The question is which of 10 crystals of space group Pm-3m has a mean nearest-neighbour distance of 2.6331 Å, within 0.0200 Å. The mean nearest-neighbour distance is calculated with r2SCAN+rVV10 in VASP 6.6.1, one candidate at a time.

For all candidates, the mean atomic mass is available beforehand:

| candidate | mean atomic mass (u) |
|---|---|
| Hf3SnO8 | 65.18 |
| La3AlC | 91.14 |
| Ca3BiN | 68.64 |
| Ca3SnO | 50.99 |
| SbO | 68.88 |
| Ca3GeO | 41.77 |
| Ca3PbO | 68.69 |
| Se | 78.97 |
| Sn3PbSe4 | 109.90 |
| LaGa6 | 79.61 |

For crystals of space group Pm-3m, earlier results link a higher mean atomic mass with a larger mean nearest-neighbour distance in most cases, which indicates where to look next.

La3AlC comes first and gives 2.8158 Å.

With the result above the target, the search moves to a lower mean atomic mass and takes Se (78.97 u), which gives 2.8029 Å.

This is too high, so a crystal with a lower mean atomic mass is next: Hf3SnO8, with 65.18 u. It gives 2.1809 Å.

The value is too low, which points to a higher mean atomic mass. The next candidate, Ca3PbO at 68.69 u, gives 2.6182 Å.

The search therefore ends here, with this crystal as the one sought.